Among 13 crystals of space group Imm2 that contain tellurium, we want the one whose formation energy lies within 0.020 eV/atom of −0.470 eV/atom. We calculate the formation energy for one candidate at a time with PBE, using CP2K 2026.2.

The candidates and their known mean atomic mass are listed below.

```
candidate      mean atomic mass (u)
Zn5Te2SeS2                    72.52
SnPb2Te2Se                   144.55
Cd2SnTe2Se                   112.95
Cd4Hg4TeSe4S3                111.98
MnCrTe2                       90.53
ZnCd4Te5                     115.30
Zn3Cd4Te7                    109.93
Zn3TeO2                       59.29
Cd4Hg4Te3Se4S                123.92
Zn7Te2Se2S3                   69.07
ZnHg2Te3                     141.56
Cd7Te2Se2S3                   92.59
MnZn2Te3                      94.75
```

Earlier results for crystals of space group Imm2 that contain tellurium show that those with a higher mean atomic mass mostly have a higher formation energy. We use this to guide the choice of the next candidate.

Starting with Zn3TeO2, we obtain −0.911 eV/atom.

Too low. We move to a crystal with a higher mean atomic mass, namely ZnCd4Te5 (115.30 u), which gives −0.463 eV/atom.

That meets the requirement, and this crystal is the one the search was after. The search took two runs.